The search covers 13 crystals that contain nickel and stops at one whose density is 4.936 g/cm³, within 0.200 g/cm³. Calculations use PBEsol in VASP 6.6.1, one candidate per run. For all candidates, the mean atomic mass is known beforehand:

| candidate | structure | mean atomic mass (u) |
|---|---|---|
| Al2NiPt | P2_1 | 77 |
| NiSi2 | I4/mmm | 38 |
| Zr2NiPtSi4 | Cmc2_1 | 69 |
| Ni3AuSn2 | P6/mmm | 102 |
| La2NiO4 | Cmce | 57 |
| MnNi2Pd | R3m | 70 |
| Hf2TiNiSi4 | Pm | 72 |
| FeNi3S8 | R-3 | 41 |
| GdMg2Ni9 | R-3m | 61 |
| Fe2Ni5 | C2/m | 58 |
| FeCo3Ni3Pt | Pmm2 | 75 |
| Fe3Ni2Rh | P3m1 | 65 |
| NiPdB | Pmn2_1 | 59 |

In crystals that contain nickel, the density is mostly higher when the mean atomic mass is higher, as earlier results show. The search uses this trend to pick candidates.

1. The search starts with MnNi2Pd, which gives 9.839 g/cm³.
2. To lower the result, the search moves to a lower mean atomic mass, choosing NiSi2 (38 u). Its result is 5.103 g/cm³.

The value meets the target 4.936 g/cm³ within the tolerance, so this crystal is the result of the search.